At what pressure does AlInCu2O4 (P2/m) reach a minimum direct gap of 1.19 eV, within 0.01 eV? Calculations with LDA in CP2K 2026.2 can answer that, as follows. Of all the settings one might want, only 0, 1.5, 3 and 4.5 GPa can actually be computed.

A first run at 3 GPa comes out at 1.23 eV. This is too high. One run does not show which direction to move in, so the second run is at 4.5 GPa, giving 1.26 eV. Drawing a straight line through the last two points puts the target near 1.0 GPa. I used 1.5 GPa, the closest available setting, and got 1.19 eV. This result is close enough to 1.19 eV, and the search ends after three runs.